The maximum gap near the Fermi level of 11 hafnium-doped crystals is to be calculated with PBEsol in GPAW, one candidate at a time, until one meets 0.645 eV within 0.100 eV. Values of the distance to the site's neighbours from earlier calculations are available for all candidates and appear in the table that follows.

```
candidate    crystal structure                                                              defect  mean distance to neighbours (Å)
GeBiSbTe4                    –                                   Hf-doped, sheet, cell of 28 atoms                             2.89
TiSi2O6                   C222                                          Hf-doped, cell of 36 atoms                             1.94
CrCuSnS4                  Imma                                          Hf-doped, cell of 28 atoms                             2.52
Ti4Pt4SiGe3               Amm2                                          Hf-doped, cell of 24 atoms                             2.61
GeO2                  P4_2/mnm                                          Hf-doped, cell of 24 atoms                             2.04
NbCu3Se4                 P-43m                                          Hf-doped, cell of 32 atoms                             2.52
YVO4                  I4_1/amd                                          Hf-doped, cell of 36 atoms                             1.93
ZrSiC2                  P6_3mc  Hf-doped, +1% biaxial strain in the (0001) plane, cell of 32 atoms                             2.13
TiSi3C4                  P-4m2                                          Hf-doped, cell of 32 atoms                             2.12
BaSrScTaO6               F-43m                                          Hf-doped, cell of 40 atoms                             2.07
Ge3N4                    I-43d                                          Hf-doped, cell of 28 atoms                             2.03
```

Earlier results for hafnium-doped crystals show that those with a larger distance to the site's neighbours mostly have a smaller maximum gap near the Fermi level, and this guided the choice of candidates.

The first calculation, for Hf-doped NbCu3Se4, yields 1.322 eV. With the result too high, the search moves to Hf-doped Ti4Pt4SiGe3, whose distance to the site's neighbours of 2.61 Å is larger, and obtains 0.880 eV. The result is above the target, so Hf-doped GeBiSbTe4, with a larger distance to the site's neighbours of 2.89 Å, is calculated next and gives 0.338 eV. The guiding rule, applied to the results gathered so far, narrows the distance to the site's neighbours of the wanted crystal to the range from 2.61 Å to 2.89 Å. None of the candidates left to try falls within it, so the screening stops short of its aim, the nearest value being the 0.880 eV found for Hf-doped Ti4Pt4SiGe3.